At what biaxial strain in the (0001) plane does the volume per atom of Al2O3 (R-3c) reach 8.733 Å³, within 0.020 Å³? Calculations with MACE-MPA-0 in MACE 0.3.16 answer the question. Runs were possible at a fixed set of values, namely -3.6, -2.4, -1.2 and 0 %.

At −1.2 %, the first calculation yields 8.581 Å³.

A known effect guides the next step: stretching a crystal usually gives it more volume. The value so far is too low. So the search moves to 0 %. That run gives 8.737 Å³.

It lies within the tolerance of the target. No further run is needed.

Between the runs, an interpolation puts exactly 8.733 Å³ at about −0.03 %.